Among 8 crystals that contain carbon, one with a minimum direct gap of 1.66 eV (within 0.20 eV) is sought. Candidates are calculated one after the other with HSE06@PBE in GPAW. Structural relaxation was done separately with PBE, and the relaxed structures were used as input.

Already known for each candidate is the mean atomic mass, as listed here:

\begin{tabular}{lr}
\hline
candidate & mean atomic mass (u) \\
\hline
SiC2 (P3m1) & 17.37 \\
GeSiC2 (R3m) & 31.18 \\
GeSiC2 (I-42d) & 31.18 \\
Si3GeC2 (C222\_1) & 30.15 \\
CaPbB4C4 (I422) & 33.86 \\
Al2CS (R3m) & 24.51 \\
CO2 (P4\_12\_12) & 14.67 \\
MgCdC2O6 (R-3) & 25.67 \\
\hline
\end{tabular}

For crystals that contain carbon, earlier results show that a higher mean atomic mass mostly goes with a smaller minimum direct gap. This was used to guide the choice. For MgCdC2O6, taken as the first candidate, 6.12 eV is obtained. To bring the result down, CaPbB4C4 was tried, having a higher mean atomic mass of 33.86 u. It gives 1.68 eV. The search therefore stops here, since this is the crystal that was sought.